The question here is simple: which share of Se replaced by Te gives GeSe (single layer) a lattice parameter b of 4.15 Å, to within 0.01 Å? We answer it step by step with PBEsol calculations in SIESTA. Runs are possible at 0, 25, 50, 75 and 100 %, and at no other settings in between or beyond these.

At 25 %, the first run comes out at 4.20 Å.

Since the result is too high and one point tells us nothing about the direction, we add a run at 0 %. This gives 4.14 Å.

That is close enough. The answer is 0 %, giving 4.14 Å, found in two runs.